Finding the pressure at which the lattice parameter a of MnFeH2O4 (Pmc2_1) is 3.021 Å, within 0.002 Å, took several r2SCAN calculations in VASP 6.6.1, which I describe below. Runs are possible only at 0, 2, 4 and 6 GPa, so that is the set of settings to choose from.

At 0 GPa, the first calculation came out at 3.050 Å. The value so far was too high, and since pressure usually shortens the lattice parameters, the next setting had to lie on the side that corrects this. I chose 4 GPa, which gave 3.021 Å. Since this lies within the tolerance, the search was complete after two runs.